# Finding the biaxial strain in the (100) plane that gives La2ScAlO6 (I4/m) a chosen density

For La2ScAlO6 (I4/m), the question is at which biaxial strain in the (100) plane the density reaches 6.183 g/cm³, within 0.008 g/cm³. Calculations with PBEsol in VASP answer it one run at a time. It helps to keep in mind that the calculations cover just 0, +0.5, +1 and +1.5 %, and nothing beyond these settings.

The first run, at 0 %, gives 6.246 g/cm³.

With the current result too high, physics offers a clear hint: stretching a crystal usually lowers its density. Following that hint, the search moves to +0.5 %, which gives 6.207 g/cm³.

A linear estimate from the last two runs puts the target near +0.81 %. The nearest setting we can use is +1 %, and it yields 6.169 g/cm³.

The search ends without a match. Between +0.5 % and +1 %, which sit next to each other among the available settings, the result passes through 6.183 g/cm³, but neither run lands close enough. Of the two, +1 % comes nearest, at 6.169 g/cm³. Interpolating in a straight line suggests the target would be reached at about +0.82 %.